### Which strain along [001] under uniaxial stress gives PdPtSe4 (P2_1/c) the minimum direct gap we want

The task is to find the strain along [001] under uniaxial stress at which PdPtSe4 (P2_1/c) has a minimum direct gap of 1.21 eV, within 0.01 eV. I use HSEsol calculations in VASP for it. I relaxed the crystal structures beforehand with rev-vdW-DF2, a different method from the one behind these values. I can run the calculations at -2, -1, 0 and +1 % and at no other settings.

The first result, at 0 %, is 1.28 eV.
That is too high, and one run does not tell me which way to go, so I make a second run at −2 %. It gives 1.41 eV.
From the last two runs, a linear estimate gives about +1.1 %. The nearest available setting is +1 %, and there I get 1.21 eV.
This meets the target 1.21 eV within the tolerance, so no further runs are needed.